Finding the strain along [110] under uniaxial stress that gives ZnGa2O4 (spinel) a target maximum zone-centre phonon frequency without LO shift

Using HSE06 as run in the unnamed code, calculations are performed for ZnGa2O4 (spinel) at several values of the strain along [110] under uniaxial stress until its maximum zone-centre phonon frequency without LO shift lies within 0.80 cm⁻¹ of 704.94 cm⁻¹. Only the settings -1.5, 0, +1.5 and +3 % are available for the runs.

Starting at +1.5 %, the calculation returns 710.01 cm⁻¹. With the value above the target and only one run available, it is not clear in which direction to proceed, so the setting is tried at -1.5 % as well. This gives 721.47 cm⁻¹.

The last two runs define a straight line that crosses the target at about +2.8 %. Of the available settings, +3 % is closest, and it yields 704.53 cm⁻¹. With this result the target of 704.94 cm⁻¹ is met within the tolerance, and the search ends.

The following table gathers the runs described above and gives them in the order in which they were done.

| strain (%) | max. phonon at Γ, no LO shift (cm⁻¹) |
|---|---|
| 1.5 | 710.01 |
| -1.5 | 721.47 |
| 3 | 704.53 |